This section seeks the strain along [001] under uniaxial stress at which HfWO5 (Pm) attains a density of 7.622 g/cm³, to within 0.009 g/cm³, using r2SCAN as implemented in the unnamed code. Calculations are available only at -1.2, 0, +1.2 and +2.4 %, so the answer can be given only in terms of these settings.

The first setting tried is 0 %, which gives 7.740 g/cm³. The present value is too high. Given that stretching a crystal usually lowers its density, the appropriate step is towards +2.4 %, and the run at that setting returned 7.627 g/cm³. Since this agrees with the target of 7.622 g/cm³ within the tolerance, no further runs are needed.